To find which of 12 crystals that contain indium comes within 0.1 eV of a minimum direct gap of 1.3 eV, I ran PBEsol in ABINIT 10.8.3 for one candidate at a time.

Earlier calculations already give the mean nearest-neighbour distance of every candidate. They are listed below.

| candidate | structure | mean nearest-neighbour distance (Å) |
|---|---|---|
| ScInO3 | P6_3/mmc | 2.0783 |
| InF3 | ReO3 type | 2.0727 |
| AlIn2As2P | I-4m2 | 2.5111 |
| In2BP3 | I-4m2 | 2.3031 |
| Al2Ga3InP6 | P-4m2 | 2.3808 |
| Sc2GaInO6 | Cm | 1.9717 |
| GaInAsP | Pmm2 | 2.4502 |
| CsRbIn2Cl6 | F-43m | 2.8307 |
| CaIn2Te4 | I-4 | 2.8447 |
| Sc2AlInN4 | C2/m | 2.1568 |
| Al2InN3 | I-4m2 | 1.9472 |
| CaInAs | P3m1 | 2.8025 |

Earlier results for crystals that contain indium point to a rule that holds for most of them: a larger mean nearest-neighbour distance goes with a smaller minimum direct gap. The candidates were picked on that basis.

The search begins with Al2InN3, whose minimum direct gap is 1.7 eV. Since the value is too high, the next choice is InF3, whose mean nearest-neighbour distance is larger at 2.0727 Å. The result is 4.3 eV. Contrary to expectation from mean nearest-neighbour distance, the result for InF3 lies further from the target. The search continues with another candidate. Since the value is too high, the next choice is CaIn2Te4, whose mean nearest-neighbour distance is larger at 2.8447 Å. The result is 1.3 eV. This is the crystal in question. The search is finished after three runs.